At which strain along [100] under uniaxial stress the density of states near the Fermi level of TiTa (Cmmm) comes to 1.74 states/eV per atom, within 0.01 states/eV per atom, is settled here by calculations with PBE in SIESTA. Before these calculations, all structures were relaxed with PBEsol. Within this work, runs are possible at -1.5, 0, +1.5 and +3 % and at no other settings.

The first run, at 0 %, gives 1.71 states/eV per atom. This is too low, and a single run does not show which way to go, so a second run is made at +3 %. It gives 1.76 states/eV per atom. Drawing a straight line through the last two results puts the target at about +1.8 %, so the next run is at +1.5 %, the nearest setting available. It gives 1.74 states/eV per atom. This is within the tolerance, so the search ends here.